We want the strain along [001] under uniaxial stress at which Al2GaInP4 (P-42m) has a volume per atom of 22.68 Å³, within 0.01 Å³. The calculations for this are done with GFN1-xTB in tblite. For this question, the runs are limited to -3.6, -2.4, -1.2 and 0 %. Other settings cannot be computed here.

Our first run is at -2.4 %. It gives 22.53 Å³. The current result is too low. We can use what we know, namely that stretching a crystal usually gives it more volume, to pick -1.2 % as the next setting. It gives 22.61 Å³. A linear estimate based on the last two runs points to about -0.1 %. At 0 %, the nearest available setting, the result is 22.68 Å³. Good, that lies within the tolerance of the target value. The search ends here.